# LaCN2Cl (P2_1/m): setting the minimum direct gap by biaxial strain in the (001) plane

Our goal here: a minimum direct gap of 3.409 eV for LaCN2Cl (P2_1/m), within 0.020 eV, by choosing the right biaxial strain in the (001) plane. All runs are done with PBEsol in VASP. Calculations are limited to this set: 0, +1.5, +3 and +4.5 %.

The first setting is 0 %, which gives 3.623 eV. The first run used the setting at one end of the range, and its result was already too high. That leaves only the settings on one side, so the next run uses +3 %, which gives 3.415 eV. This is within the tolerance of the target, so the search stops here.